Screening crystals of three elements for a prescribed minimum direct gap

We search 9 crystals of three elements for a minimum direct gap of 2.695 eV within 0.080 eV. The minimum direct gap of each candidate is calculated separately with PBEsol+D3 in GPAW. The volume per atom of each candidate is known from earlier calculations. The values are listed below.

```json
[
  {"candidate": "Al2CdS4 (spinel)", "volume per atom (Å³)": 18.80},
  {"candidate": "AlBiS3 (R3c)", "volume per atom (Å³)": 20.59},
  {"candidate": "Ga2TeSe (R3m)", "volume per atom (Å³)": 26.45},
  {"candidate": "Ga3As2P (I-4m2)", "volume per atom (Å³)": 21.83},
  {"candidate": "CdSiP2 (I-42d)", "volume per atom (Å³)": 20.51},
  {"candidate": "GaAlN2 (Pmn2_1)", "volume per atom (Å³)": 11.06},
  {"candidate": "Mg2AsI (R3m)", "volume per atom (Å³)": 29.95},
  {"candidate": "GaBP2 (R3m)", "volume per atom (Å³)": 15.70},
  {"candidate": "AlIn2As3 (I-4m2)", "volume per atom (Å³)": 25.72}
]
```

We rely on a trend found in earlier results for crystals of three elements. A larger volume per atom there mostly comes with a smaller minimum direct gap. This trend informs which candidate to try.

The first calculation, for Ga3As2P, gives 0.896 eV. Since the value is too low, GaAlN2 is taken next for its smaller volume per atom of 11.06 Å³. The result is 2.690 eV. The result agrees with the target of 2.695 eV within the tolerance. This crystal is the one looked for.